Using PET-OMAD-S in UPET, the mean nearest-neighbour distance is calculated for one candidate after another, in order to find which of 12 crystals that contain aluminium reaches 1.91 Å within 0.04 Å. The following table gives the mean atomic mass of all candidates, as known beforehand.

| candidate | mean atomic mass (u) |
|---|---|
| TiAlN2 (P-4m2) | 25.7 |
| MgAl2O4 (spinel) | 20.3 |
| TiNb5AlRu7 (Amm2) | 89.1 |
| AlIn3As4 (I-42m) | 83.9 |
| Al8As7P (Pm) | 48.2 |
| Al2InB3N6 (P3m1) | 23.8 |
| AlPO4 (I-4) | 20.3 |
| Al3GaInSb5 (Cm) | 87.4 |
| Al3Ga3Sb5P (P3m1) | 77.5 |
| AlIn2Sb2N (I-4m2) | 85.7 |
| TaAl (WC type) | 104.0 |
| TiNb3Al2C2 (P-3m1) | 50.6 |

The choice is guided by earlier results for crystals that contain aluminium: where the mean atomic mass is higher, the mean nearest-neighbour distance is mostly larger as well.

The first crystal calculated is Al3GaInSb5, with a result of 2.67 Å. The result lies above the target. The next choice is therefore TiAlN2, whose mean atomic mass of 25.7 u is lower. Its result is 1.93 Å. This lies within the tolerance, and the crystal is accordingly the one sought.